Adjusting the biaxial strain in its plane to set the band gap of Sb2Te3 (single layer)

We sought the biaxial strain in its plane at which Sb2Te3 (single layer) had a band gap of 0.66 eV, within 0.03 eV, and answered the question with HSE03 in VASP. Before these calculations, the structures had been relaxed with a different method, PBEsol. No settings other than 0, +1.5, +3 and +6 % could be used for the runs.

The first run, at 0 %, gave 0.95 eV. The first run used the extreme setting at one end of the available range, and its value was already too high. Only settings on one side of it could therefore bring the value down, and the next run used +1.5 %, which gave 0.79 eV.

By a linear estimate through the last two points, the target lay at about +2.7 %. At +3 %, the nearest setting that could be used, the result was 0.65 eV. It fell within the tolerance, so the search stopped at this point.